Target: uniaxial stress of WSi2 (I4/mmm) equal to −4.3 GPa within 1.0 GPa, varying strain along [110] under uniaxial stress. Method PBEsol, code GPAW. There are no runs outside -2, -1, +1 and +2 %, so intermediate settings cannot be checked.

A first run at +2 % yields 8.9 GPa. The last value is too high, and more stretching needs more tensile stress. The next setting is therefore +1 %, with a result of 4.6 GPa. The last two runs, joined by a straight line, reach the target at roughly −1.1 %. At −1 %, the nearest possible setting, the result is −4.9 GPa. The target was −4.3 GPa, and this result is within the tolerance, which ends the search.